## Which biaxial strain in the (0001) plane gives WMo3N4 (P-6m2) the desired mean nearest-neighbour distance

Target: a mean nearest-neighbour distance of 2.147 Å for WMo3N4 (P-6m2), within 0.002 Å. Setting: biaxial strain in the (0001) plane. Method: PBE in the unnamed plane-wave code. Calculations are available only at -3, -1.5, 0, +1.5 and +3 %.

We start at 0 %. This gives 2.159 Å. Because stretching a crystal usually moves its atoms apart, a result that is too high points to −3 %. That setting gives 2.138 Å. The last two runs suggest, by a straight line, about −1.7 %. The closest setting we can use is −1.5 %. It yields 2.148 Å. The target is reached within the tolerance. In total, three runs were made.